At which biaxial strain in the (001) plane does the volume per atom of Zr3HfO8 (P-4m2) reach 11.75 Å³, within 0.03 Å³? Calculations with PET-OMat-S in UPET answer this. No setting other than -1.5, -0.75, 0, +0.75 and +1.5 % can be run.

The run at 0 % comes first and gives 11.48 Å³. With the value too low and given that stretching a crystal usually gives it more volume, the search continues at +0.75 %: 11.62 Å³. From a straight line through the last two runs, the estimate is +1.45 %. The run at +1.5 %, nearest to it, gives 11.76 Å³. This lies close enough to the target of 11.75 Å³, and the search is complete after three runs.